### Target volume per atom among crystals of space group P3m1

This page records a search among 11 crystals of space group P3m1 for a volume per atom of 15.067 Å³, with a tolerance of 0.700 Å³. Each candidate is calculated in turn with RPBE in Quantum ESPRESSO. The following table lists the candidates together with their mean atomic mass, known beforehand.

| candidate | mean atomic mass (u) |
|---|---|
| AlIn3N4 | 53.4 |
| ZnGeN2 | 41.5 |
| InAlN2 | 42.5 |
| AlBN2 | 16.5 |
| TaWN | 126.3 |
| Cd2HgSeS2 | 94.8 |
| HfTi2CN2 | 52.4 |
| TaVN | 82.0 |
| MgCd2SeS2 | 65.4 |
| GaInN2 | 53.1 |
| CdGeN2 | 53.3 |

Previous results for crystals of space group P3m1 point to a trend: a higher mean atomic mass mostly comes with a larger volume per atom. The search follows this trend.

1. The search begins with GaInN2, giving 14.137 Å³.
2. This is below the target, so we move to a crystal with a higher mean atomic mass, namely AlIn3N4 (53.4 u), which gives 14.894 Å³.

This is the crystal in question, found after two runs.